Finding the strain along [001] under uniaxial stress that gives SiPb2C (Pmm2) a desired Fermi velocity

The question addressed here is at which strain along [001] under uniaxial stress the Fermi velocity of SiPb2C (Pmm2) reaches 8.53 ×10⁵ m/s, within 0.04 ×10⁵ m/s, and it is answered by LDA calculations in PySCF. The calculations start from crystal structures that had already been relaxed with rev-vdW-DF2. Calculations are available only at -3.6, -2.4, -1.2 and 0 %, so the answer can be given only in terms of these settings.

A first calculation at 0 % gives a value of 8.45 ×10⁵ m/s. The opening run used a setting at the limit of the range, and its value turned out to be too low. This left only one side of the range open, so the search moved on to -2.4 %, where the value was 8.82 ×10⁵ m/s. The target therefore lies between the results at -2.4 % and 0 %, so the next run is made at -1.2 %, between the two, and gives 8.63 ×10⁵ m/s. The search ends without a setting that meets the tolerance. The target of 8.53 ×10⁵ m/s lies between the results at the neighbouring settings -1.2 % and 0 %, yet neither comes close enough, the nearer being 0 % with 8.45 ×10⁵ m/s. A straight line between the two results would reach the target at about -0.5 %.